Rb2Se (antifluorite) with the pressure varied to match a required band gap

The exercise asked at which pressure the band gap of Rb2Se (antifluorite) reached 2.26 eV, within 0.01 eV. Calculations with r2SCAN in GPAW 26.7.0 were used to answer it. Calculations were limited to the settings 0, 0.5, 1 and 2 GPa.

We began at 0 GPa and obtained 2.21 eV. With the first run at the end of the available range and its result too low, every remaining candidate lay on one side. We took 1 GPa next and obtained 2.31 eV.

A straight line through the last two runs reached the target at about 0.50 GPa. The nearest available setting was 0.5 GPa, which gave 2.26 eV. The result was close enough to 2.26 eV, within the tolerance, and the search stopped here.